## HfTi3O8 (Cm): setting the strain normal to the plane by means of biaxial strain in the (001) plane

The question addressed here is which biaxial strain in the (001) plane gives HfTi3O8 (Cm) a strain normal to the plane of 2.17 %, with a tolerance of 0.20 %. The answer is obtained from PBEsol calculations in VASP 6.6.1. The set of admissible settings is restricted to -2, -1, +1 and +2 %.

At +2 %, the starting point, the calculation returns -1.81 %. With the value too low, the relation that a crystal that is stretched in a plane usually gets thinner across it determines the side on which to continue. The run at +1 % returns -0.95 %. A straight line through the last two runs reaches the target at about -2.6 %. The nearest available setting is -2 %, which gives 2.25 %. This result is within the tolerance, and the search ends after three runs.

The runs described above are listed below in the order in which they were performed.

| strain (%) | normal strain (%) |
|---|---|
| 2 | -1.81 |
| 1 | -0.95 |
| -2 | 2.25 |